We want to find the biaxial strain in the (010) plane at which BaSrTi2O6 (Cm) has a volume per atom of 12.60 Å³, within 0.03 Å³. The runs are done with MACE-MPA-0 in MACE. Keep in mind that calculations are available only at -1.6, -0.8, 0, +0.8 and +1.6 %, so the answer has to be one of these settings.

Starting at −0.8 %, we find 12.74 Å³.

So far the result is too high. Recall that stretching a crystal usually gives it more volume. Following that, we try −1.6 % next and obtain 12.59 Å³.

This meets the target of 12.60 Å³ within the tolerance, so no further runs are needed.